**Finding the strain along [001] under uniaxial stress that gives Ni3P (I-4) the wanted uniaxial stress**

For Ni3P (I-4) we search for the strain along [001] under uniaxial stress that gives a uniaxial stress of −4.64 GPa within 0.40 GPa. Each run is a PBEsol calculation in VASP 6.6.1. Only -2.4, -1.2, +1.2 and +2.4 % are available as settings for a run.

A first calculation at −1.2 % yields −2.10 GPa. The value so far is too high. Since more stretching needs more tensile stress, the next setting to try is −2.4 %, which gives −4.37 GPa. That is close enough to −4.64 GPa to count, so the search ends after two runs.